## Finding the pressure that gives AlNiCu (Imma) a target volume per atom

The goal is a volume per atom of 12.04 Å³, within 0.02 Å³, for AlNiCu (Imma), and the setting we vary is the pressure. All runs use HSE06 in the unnamed code. Because runs can only be done at 0, 1.5, 3, 4.5 and 6 GPa, the question has to be settled at one of these settings.

The first run, at 3 GPa, gives 12.25 Å³. Our current value is too high. Physics points the way here: pressure lowers the volume per atom. Following that, we moved to 4.5 GPa and obtained 12.14 Å³.

A straight line through the last two runs reaches the target at about 5.9 GPa. The nearest available setting is 6 GPa, and it gives 12.04 Å³. That is close enough to the target of 12.04 Å³, and no further runs are needed.